We want the thickness of a film with (001) faces at which Mg2ZnO3 (Immm) has a surface energy of 2.504 J/m², within 0.002 J/m². To find it, runs are made with SevenNet-0+D3(BJ) in SevenNet 0.13.0. A run may be requested at 4.5, 9.1, 13.6 and 18.1 Å, but not at any other setting.

A first calculation at 4.5 Å yields 2.636 J/m².

With the first setting already at the limit of the range and its result too high, every remaining candidate lies on one side. Next in line is 13.6 Å, with a result of 2.503 J/m². That is close enough to the target to count, and the search ends here.